# A crystal with a target net spin moment per atom among films with (111) faces

This section asks which of 12 films with (111) faces reaches a net spin moment per atom of 2.25 μB, to within 0.08 μB. Candidates are calculated one by one with revPBE in SIESTA. The crystal structures had been relaxed with PBEsol before these calculations. The density of states near the Fermi level of each candidate is known from earlier calculations. The following table lists these values.

```json
[
  {"candidate": "Fe2Ni3Pt3(111)", "crystal structure": "–", "film": "8 Å, Pt at the surface", "DOS within 0.2 eV of the Fermi level (states/eV per atom)": 0.716},
  {"candidate": "Fe3Pt(111)", "crystal structure": "Cu3Au type", "film": "4.2 Å", "DOS within 0.2 eV of the Fermi level (states/eV per atom)": 1.143},
  {"candidate": "FePd3(111)", "crystal structure": "Cu3Au type", "film": "8.8 Å", "DOS within 0.2 eV of the Fermi level (states/eV per atom)": 0.775},
  {"candidate": "Mn6Fe9Pt5(111)", "crystal structure": "–", "film": "11 Å, Mn at the surface", "DOS within 0.2 eV of the Fermi level (states/eV per atom)": 1.076},
  {"candidate": "Fe9Pt5Ru6(111)", "crystal structure": "–", "film": "11 Å, Ru at the surface", "DOS within 0.2 eV of the Fermi level (states/eV per atom)": 1.319},
  {"candidate": "Fe2Co3Ni3(111)", "crystal structure": "–", "film": "8 Å, Co at the surface", "DOS within 0.2 eV of the Fermi level (states/eV per atom)": 0.933},
  {"candidate": "Co(111)", "crystal structure": "fcc", "film": "12.0 Å", "DOS within 0.2 eV of the Fermi level (states/eV per atom)": 0.899},
  {"candidate": "K2MoCl6(111)", "crystal structure": "Fm-3m", "film": "11.2 Å", "DOS within 0.2 eV of the Fermi level (states/eV per atom)": 0.625},
  {"candidate": "VNi2Si3(111)", "crystal structure": "–", "film": "12 Å, V at the surface", "DOS within 0.2 eV of the Fermi level (states/eV per atom)": 0.583},
  {"candidate": "FeNi3(111)", "crystal structure": "–", "film": "8 Å, Ni at the surface", "DOS within 0.2 eV of the Fermi level (states/eV per atom)": 0.784},
  {"candidate": "Fe3Ni(111)", "crystal structure": "Cu3Au type", "film": "6.1 Å", "DOS within 0.2 eV of the Fermi level (states/eV per atom)": 1.073},
  {"candidate": "Fe2Ni3Pd3(111)", "crystal structure": "–", "film": "8 Å, Pd at the surface", "DOS within 0.2 eV of the Fermi level (states/eV per atom)": 0.717}
]
```

Earlier results for films with (111) faces show that those with a higher density of states near the Fermi level mostly have a larger net spin moment per atom. This guides the choice of candidates.

The first candidate, K2MoCl6(111), gives 0.22 μB.

A result that is too low calls for a higher density of states near the Fermi level. The candidate Fe3Pt(111) has 1.143 states/eV per atom. It yields 2.29 μB.

The target was 2.25 μB, and this result lies within the tolerance. This crystal is therefore the one that was sought.